Mean nearest-neighbour distance of NiAuPdSn (P3m1) as a function of biaxial strain in the (11-20) plane

We search for the biaxial strain in the (11-20) plane that brings the mean nearest-neighbour distance of NiAuPdSn (P3m1) to 2.5631 Å. The tolerance is 0.0010 Å. All runs use PBE in SIESTA 5.4.2. We can run at -2.4, -1.2, 0, +1.2 and +2.4 %. No other settings are possible.

At +1.2 %, the first run yields 2.5581 Å.

So far the result is too low. Since stretching a crystal usually moves its atoms apart, the next run uses +2.4 %. The result is 2.5633 Å.

The tolerance is met, so the search ends. It took two runs in total.